Which of these 16 crystals that contain sulfur has a band gap of 2.9 eV, give or take 0.1 eV? One candidate at a time, WC calculations in Elk answer that. Structures came from an earlier relaxation with PBE.

Below is the mean atomic mass of each candidate, which is known in advance.

\begin{tabular}{lr}
\hline
candidate & mean atomic mass (u) \\
\hline
CdHgSeS (P3m1) & 106.01 \\
Mg2SeS (P4/mmm) & 39.91 \\
MgCdTeS (R3m) & 74.09 \\
Yb4SO3 (Pm-3m) & 96.53 \\
SrSnS3 (R3m) & 60.50 \\
MgCdSeS (P3m1) & 61.94 \\
Cd2SeS (P3m1) & 83.96 \\
Rb2S (antifluorite) & 67.67 \\
Zr3HfS8 (P-4m2) & 59.05 \\
CaTiSO2 (P4/mmm) & 30.40 \\
NaLiS (half-Heusler) & 20.66 \\
Ag3SI (R3) & 96.51 \\
Yb4S3O (Pm-3m) & 100.55 \\
Li2CdSiS4 (I-4) & 35.33 \\
CdS (zinc blende) & 72.23 \\
Zn2SeS (P6\_3mc) & 60.45 \\
\hline
\end{tabular}

The choice is guided by a trend seen in earlier results for crystals that contain sulfur: a higher mean atomic mass mostly goes with a smaller band gap.

I began with Cd2SeS and got a band gap of 0.5 eV. The value falls short, so the choice falls on NaLiS, which has a lower mean atomic mass of 20.66 u. It gives 2.9 eV. Close enough: this is the crystal that was wanted.